For RbAuC2N2 (R-3), we ask which share of Au replaced by Ag gives a band gap of 4.375 eV, with a tolerance of 0.020 eV, and answer it with HSE06@PBE runs in GPAW. All structures had been relaxed with PBE before these calculations. Runs can be performed at 0, 33.3, 66.7 and 100 %, but not at any intermediate setting.

Starting at 100 %, we obtain 4.678 eV. The first run used an end setting of the range and gave a value that is too high, so only settings on one side remain. We therefore continue with 33.3 %, which gives 4.366 eV. This is within the tolerance, so the search ends here after two runs. Between the calculated points, a value of exactly 4.375 eV corresponds to about 35.2 %.